## Search over strain along [010] under uniaxial stress for the density of MgSiO3 (Cmcm)

Sought: the strain along [010] under uniaxial stress that gives MgSiO3 (Cmcm) a density of 3.90 g/cm³ ± 0.01 g/cm³. Method: PET-OMat-S. Program: UPET. Calculations are available only at -1, 0, +1 and +2 %.

An initial calculation at 0 % gives 3.96 g/cm³. The result is too high. The next setting, +1 %, was taken on the side indicated by the fact that stretching a crystal usually lowers its density. It gave 3.93 g/cm³.

The straight line through the previous two results meets the target at roughly +2.0 %, so the next run is at +2 %, the closest setting available. It gives 3.90 g/cm³. This satisfies the tolerance for the target value 3.90 g/cm³, and the search ends after three runs.